**Finding the biaxial strain in the (100) plane that sets the mean nearest-neighbour distance of Al5Co2 (C2/m)**

Question: at which biaxial strain in the (100) plane does the mean nearest-neighbour distance of Al5Co2 (C2/m) reach 2.4917 Å, within 0.0010 Å? We answer this with PET-OMAD-S calculations in UPET. Runs are only possible at 0, +0.8, +1.6 and +2.4 %.

Starting point: 0 %. This gives 2.4758 Å. The last result is too low. The relevant physics is that stretching a crystal usually moves its atoms apart. +0.8 % lies on the side this suggests. Its result is 2.4863 Å. Right direction, too short a step. A run at +1.6 % gives 2.4922 Å. This matches 2.4917 Å within the tolerance. No further runs are needed.